Biaxial strain in the (001) plane as a control on the density of TiWSn4 (Fdd2)

This exercise finds the biaxial strain in the (001) plane giving TiWSn4 (Fdd2) a density of 9.03 g/cm³, within 0.03 g/cm³. All runs are PBEsol calculations in VASP. The calculations can be set up for the following settings and no others: 0, +1.5, +3 and +4.5 %.

The first run, at 0 %, gives 9.40 g/cm³.

So far the result is too high. We know that stretching a crystal usually lowers its density. This points to +3 % as the next setting, which gives 9.04 g/cm³. The result lies within the tolerance, and the target of 9.03 g/cm³ is met after two runs.